Setting strain along [11-20] under uniaxial stress to obtain a target density for Pt3TeSe5 (P31m)

Runs with rev-vdW-DF2 in VASP were made to find the strain along [11-20] under uniaxial stress at which Pt3TeSe5 (P31m) had a density of 9.590 g/cm³, within 0.005 g/cm³. The workflow allowed runs at -3, -1.5, 0, +1.5 and +3 % and at no other settings.

The first run, at 0 %, gave 9.548 g/cm³.
The run left the value too low. As stretching a crystal usually lowers its density, the setting was moved to −1.5 %, and the result was 9.570 g/cm³.
The last two runs, joined by a straight line, pointed to about −2.9 %. At −3 %, the closest available setting, the result was 9.587 g/cm³.
This was within the tolerance of the target, and the search ended after three runs.